**Search among crystals of space group P6/mmm that contain boron for a target Debye temperature**

Among 9 crystals of space group P6/mmm that contain boron, a crystal is sought whose Debye temperature is 1127.1 K, within 20.0 K. Each candidate is calculated in turn with PET-MAD-S 1.6, using UPET.

Known values of the mean atomic mass for the candidates are as follows.

```
candidate,mean atomic mass (u)
YB2,36.84
MoB2,39.19
LaRu3B2,77.29
TaB2,67.52
NbB2,38.18
Zr3NbB8,37.75
HfB2,66.70
VB2,24.19
LaAg3B2,80.69
```

For crystals of space group P6/mmm that contain boron, previous results indicate that the Debye temperature is mostly lower where the mean atomic mass is higher. Candidates are chosen accordingly.

1. The calculation for LaAg3B2, the first candidate, gives a Debye temperature of 294.2 K.
2. The value lies below the target. The next candidate has a lower mean atomic mass: VB2, at 24.19 u, which gives 1120.3 K.

This matches the target of 1127.1 K within the tolerance, so the search is complete.